For BaO2 (I4/mmm), we search for the biaxial strain in the (001) plane that brings the maximum zone-centre phonon frequency without LO shift to 918.6 cm⁻¹, within 0.6 cm⁻¹. Each run uses PBEsol in GPAW 26.7.0. The available runs use -2.4, -1.2, 0, +1.2 and +2.4 %, and nothing lies in between.

The search begins at 0 %, which gives 916.1 cm⁻¹. The value is too low, but one run cannot tell us the direction. So we try -2.4 % and obtain 908.7 cm⁻¹. A straight line through the last two runs reaches the target at about +0.8 %. The nearest available setting is +1.2 %, and it gives 918.3 cm⁻¹. With this value inside the tolerance, no further run is needed.

The following table collects all the runs from this section in the order of calculation.

| strain (%) | max. phonon at Γ, no LO shift (cm⁻¹) |
|---|---|
| 0 | 916.1 |
| -2.4 | 908.7 |
| 1.2 | 918.3 |